Runs with PBEsol in the unnamed plane-wave code determine at which biaxial strain in the plane normal to [001] the pressure of ZrC (rock salt) comes to 8.9 GPa, within 0.9 GPa. The settings open to calculation are -3, -2.5, -2, -1.5, -1, -0.5, +0.5, +1, +2 and +3 %, and no others.

The search starts at +3 %, with a result of -9.4 GPa. So far the result is too low, and because stretching a crystal lowers the pressure in it, the search moves to +2 %: -6.6 GPa.

The last two runs, joined by a straight line, put the target at about -3.54 %. The run at -3 %, nearest available, gives 13.3 GPa. A linear estimate through the last two results gives about -1.89 %. Nearest available is -2 %: 8.4 GPa. The result is within the tolerance, and the search stops.